Which of the crystals of three elements has the wanted minimum direct gap

Which of 11 crystals of three elements has a minimum direct gap of 5.15 eV, within 0.20 eV? The minimum direct gap is calculated for one candidate at a time with optB88-vdW in SIESTA 5.4.2. The structures were relaxed with PBE before these calculations.

The mean atomic mass of each candidate is already known:

| candidate | structure | mean atomic mass (u) |
|---|---|---|
| HfGeO4 | Cmmm | 53 |
| AlIn5N6 | P31m | 57 |
| AlCuO2 | P6_3/mmc | 31 |
| MgCdS2 | P3m1 | 50 |
| CuAgBr2 | P3m1 | 83 |
| Sc4AlN5 | R-3m | 28 |
| Al2SiO5 | C2/c | 20 |
| LiScS2 | R-3m | 29 |
| Sc3InO6 | R3 | 35 |
| ZrSi2O6 | C222 | 27 |
| MgNb2O6 | Cmmm | 34 |

Earlier results on crystals of three elements give a trend. Where the mean atomic mass is higher, the minimum direct gap is mostly smaller. The choice of candidate follows it. First comes Sc3InO6, with a minimum direct gap of 3.82 eV. That is too low. The next candidate has a lower mean atomic mass. It is Al2SiO5, at 20 u, and it gives 5.50 eV. A straight line through the last two results puts the target at a mean atomic mass of about 23 u. Of the candidates left, ZrSi2O6 is closest, at 27 u. It gives 5.19 eV. This is the crystal that was sought. The search ends.